Aim: find the pressure at which the mean nearest-neighbour distance of K3LiO2 (Pn-3m) reaches 2.59 Å, within 0.02 Å. Calculations with PBEsol in VASP answer this. The choice of setting is limited to 0, 4, 8, 12 and 16 GPa.

Run 1 is at 0 GPa. It gives 2.64 Å. Result so far: too high. From physics, pressure usually brings the atoms closer together. The search therefore continues with 8 GPa, which gives 2.51 Å. Drawing a straight line through the last two results points to about 3.1 GPa. The next run is at 4 GPa, the nearest possible. It gives 2.56 Å. Between 0 GPa and 4 GPa there is no further setting. The target 2.59 Å lies between their results. Neither is within the tolerance. We report 4 GPa as the closest, with 2.56 Å. A straight line through the two results gives about 2.5 GPa.